Which of 12 crystals that contain oxygen has a band gap of 1.26 eV, to within 0.20 eV? The band gap is obtained candidate by candidate from PBE+D3(BJ) calculations in SIESTA. The crystal structures were relaxed beforehand with r2SCAN.

For each candidate, the mean atomic mass is available in advance:

| candidate | structure | mean atomic mass (u) |
|---|---|---|
| In2Ge2O7 | Fd-3m | 44.26 |
| CaSb2O6 | P-31m | 42.18 |
| ZnAlGaO4 | Imma | 32.30 |
| SnSiO4 | Pmn2_1 | 35.13 |
| MgZnSiO4 | Imma | 25.97 |
| HgSnH2O4 | Pmc2_1 | 48.16 |
| MgZnAl2Ga2O8 | Imm2 | 29.36 |
| MgAlGaO4 | Imma | 26.43 |
| CaMgSi2O6 | C2/c | 21.65 |
| Li2GeO3 | Cmc2_1 | 22.42 |
| SiO2 | I4/mmm | 20.03 |
| SiO2 | rutile | 20.03 |

For crystals that contain oxygen, previous results show a smaller band gap in most cases where the mean atomic mass is higher. This relation directs the search. The search begins with HgSnH2O4, whose band gap comes out as 0.38 eV. The value lies below the target. The search therefore moves to In2Ge2O7, with a lower mean atomic mass of 44.26 u, and obtains 1.29 eV. This crystal is therefore the one sought, and the search ends.